This study searches for the pressure that brings the Young's modulus of HfO2 (P4_2/nmc) to 219.06 GPa, to within 4.00 GPa, using PET-OMAD-S calculations in UPET. Runs can be performed at 0, 2.5, 5 and 7.5 GPa, and at no settings in between.

Starting from 0 GPa, the first result is 192.85 GPa. The opening run sat at one end of the available settings, and the value it produced was too low. The remaining candidates all lie on one side, so 2.5 GPa comes next. Its result is 218.44 GPa. The result lies within the tolerance, and the search is complete after two runs.